# Finding the share of Hf replaced by Ta that sets the lattice parameter c of HfB2 (P6/mmm)

We ask at which share of Hf replaced by Ta the lattice parameter c of HfB2 (P6/mmm) reaches 3.46 Å, within 0.01 Å. PET-OMAD-S calculations in UPET answer this. Calculations are available only at 0, 25, 50, 75 and 100 %.

At 50 %, the result is 3.37 Å.

Too low so far. With one run, the way is unclear. We test 75 %, which gives 3.33 Å.

The value moved away from the target. We go to the other side, to 0 %, and obtain 3.46 Å.

It matches the target of 3.46 Å within the tolerance. No further runs are needed.